## Finding a crystal with a chosen formation energy among crystals that contain hafnium

In this example we had 14 crystals that contain hafnium and wanted to find one with a formation energy of -0.7935 eV/atom, within 0.1000 eV/atom. We calculated the formation energy with PBEsol in SIESTA 5.4.2, one candidate at a time. Earlier calculations had given us the volume per atom for each candidate. The table below lists them.

```
candidate,volume per atom (Å³)
KCaHfNbO6 (F-43m),13.1
Zr2HfCN2 (Immm),12.0
HfAlPd2 (P6_3/mmc),16.6
SrHfAl2O6 (P4/mmm),10.0
Zr2Hf2N3 (R3m),13.3
Hf2NiPtSi4 (Pm),14.6
LiHf2BiO6 (R3),12.8
HfCu2P2 (P-3m1),15.0
ZrHfGe2O8 (P2),12.4
HfN (rock salt),11.4
HfSnS4 (Cmmm),22.7
Hf2SiGe (Pmma),19.9
Hf2SiN4 (spinel),11.5
HfAlPd (half-Heusler),19.3
```

Our choice was guided by earlier results for crystals that contain hafnium. In those, a larger volume per atom had mostly come with a higher formation energy.

The search started with ZrHfGe2O8. The calculation gave -2.5261 eV/atom. Too low. We moved to a crystal with a larger volume per atom and chose HfAlPd, at 19.3 Å³. Its result was -0.4719 eV/atom. Too high. We moved to a crystal with a smaller volume per atom and chose HfAlPd2, at 16.6 Å³. Its result was -0.8427 eV/atom. This crystal met the target of -0.7935 eV/atom within the tolerance, so we stopped.